At which biaxial strain in the (0001) plane does the mean nearest-neighbour distance of Pb5Te2S3 (R-3m) reach 3.082 Å, within 0.002 Å? Calculations with PBE in CP2K 2026.2 can answer this. Runs were possible at a fixed set of settings only. These were -1.6, -0.8, 0, +0.8 and +1.6 %.

The search begins at +1.6 %, with a result of 3.091 Å. It is known that stretching a crystal usually moves its atoms apart. With the value too high, the search turns to +0.8 %. The result there is 3.082 Å. This is close enough to the target of 3.082 Å. The search stops after two runs.